### Finding the pressure at which Mg3Ag2P2S (P4/mmm) reaches a target volume per atom

For Mg3Ag2P2S (P4/mmm), a volume per atom of 16.8 Å³ is wanted, within 0.1 Å³. The pressure that gives it is found from PBEsol calculations in VASP 6.6.1. No settings other than 0, 4, 8, 12 and 16 GPa can be used for the runs.

The first run is made at 16 GPa. It gives 15.3 Å³. 8 GPa is chosen next. The reason is that the current value is too low and pressure lowers the volume per atom. The run at 8 GPa gives 16.2 Å³.

By a linear estimate, about 2.7 GPa is needed. This is rounded to 4 GPa. There, 16.8 Å³ is obtained. The target of 16.8 Å³ is therefore reached within the tolerance. The search stops here.